The density of TaMoSe4 (P-6m2) is to be brought to 7.432 g/cm³, within 0.020 g/cm³, by choice of the biaxial strain in the (0001) plane. Runs at several settings are calculated with rev-vdW-DF2 in VASP. No settings other than -1.2, 0, +1.2 and +2.4 % are accessible for the runs.

First, 0 % is tried. This gives 7.705 g/cm³. Because stretching a crystal usually lowers its density, a value that is too high indicates on which side the next setting should lie. The setting +1.2 % was taken and yielded 7.558 g/cm³.

The linear estimate from the last two runs is about +2.2 %. At +2.4 %, the closest setting available, 7.419 g/cm³ is obtained. This result is accepted, as it falls within the tolerance of the target. The search required three runs.